# Searching crystals of space group P3m1 that contain nitrogen for a target minimum direct gap

This page records a search among 14 crystals of space group P3m1 that contain nitrogen for a minimum direct gap of 1.44 eV (tolerance 0.10 eV). Calculations were done one by one with r2SCAN+rVV10 in VASP. Earlier calculations already give the volume per atom for all candidates. Here they are:

\begin{tabular}{lr}
\hline
candidate & volume per atom (Å³) \\
\hline
Ga2InBN4 & 10.323 \\
Al4GaInN6 & 11.330 \\
ScGaN2 & 12.883 \\
YGa2BN4 & 10.758 \\
YGaN2 & 14.746 \\
InH2N & 12.777 \\
GaInN2 & 13.407 \\
HgSiPN & 17.108 \\
AlB5P2N4 & 12.074 \\
Al2PN & 14.898 \\
YScAlN3 & 11.364 \\
GaAlN2 & 10.863 \\
ScInN2 & 14.915 \\
ScAlInN3 & 10.747 \\
\hline
\end{tabular}

I chose the next candidate using a trend from earlier results for crystals of space group P3m1 that contain nitrogen: where the volume per atom is larger, the minimum direct gap is mostly smaller. I started with Al2PN, which gives 0.18 eV. Too low. I moved to AlB5P2N4, whose volume per atom is smaller at 12.074 Å³, and got 0.64 eV. To bring the value up I chose Ga2InBN4, with a smaller volume per atom (10.323 Å³). It gives 1.39 eV. This is the crystal I was looking for, so the search ends here.